## Searching crystals that contain silicon for a wanted minimum direct gap

The task: find, among 10 crystals that contain silicon, one with a minimum direct gap of 6.13 eV, to within 0.20 eV. Each candidate is calculated separately with vdW-DF3-opt2 in Quantum ESPRESSO 7.5.

The table lists the volume per atom for each candidate. These values come from earlier calculations.

| candidate | volume per atom (Å³) |
|---|---|
| CdAg2SiTe4 (I-42m) | 31.23 |
| ZrSi5N8 (I-4) | 10.64 |
| ZnSiSbAs (I2_12_12_1) | 24.64 |
| SiSe2 (CdI2 type) | 21.62 |
| Si3N4 (P6_3/m) | 10.58 |
| SiS2 (CdI2 type) | 18.14 |
| Mg2Si (antifluorite) | 21.20 |
| Cd2SiO4 (I4/mmm) | 10.56 |
| SiO2 (CdI2 type) | 9.54 |
| Si5Sn (I-4m2) | 22.46 |

Among crystals that contain silicon, earlier results link volume per atom and minimum direct gap: those with a larger volume per atom mostly have a smaller minimum direct gap. This helps us pick. The first candidate is ZnSiSbAs. Its minimum direct gap comes out at 0.25 eV. The result is below the target. Next: a crystal with a smaller volume per atom, namely SiO2 (9.54 Å³). Result: 6.24 eV. This crystal meets the target of 6.13 eV. The search ends after two runs.